Among 10 films with (110) faces, one with a surface energy of 0.32 J/m² to within 0.05 J/m² was sought. Candidates were calculated one at a time with PET-OMAD-S+D3(BJ) in UPET 0.3.1. From earlier calculations, the mean nearest-neighbour distance is already known for every candidate. These values are collected below.

```
candidate	crystal structure	film	mean nearest-neighbour distance (Å)
InN(110)	zinc blende	10.6 Å	2.112
NaLiCl2(110)	P4/mmm	8.1 Å	2.549
HfSiO4(110)	F-43m	5.8 Å	1.666
BaTe(110)	rock salt	9.8 Å	3.335
GaAs(110)	zinc blende	8.0 Å	2.424
Mg3ZnO4(110)	P4/mmm	4.3 Å	2.091
CuCl(110)	zinc blende	11.2 Å	2.227
SnO2(110)	rutile	6.7 Å	2.009
Cd2SeS(110)	I-42d	4.2 Å	2.477
AgGaS2(110)	I-42d	8.0 Å	2.285
```

In earlier results for films with (110) faces, a larger mean nearest-neighbour distance usually came with a lower surface energy. Candidates were selected with this in mind.

To begin, Cd2SeS(110) is taken, giving a surface energy of 0.53 J/m².

As the value is above the target, NaLiCl2(110) is chosen next for its larger mean nearest-neighbour distance of 2.549 Å, and it gives 0.33 J/m².

This matches 0.32 J/m² within the tolerance, and the search ends with this crystal.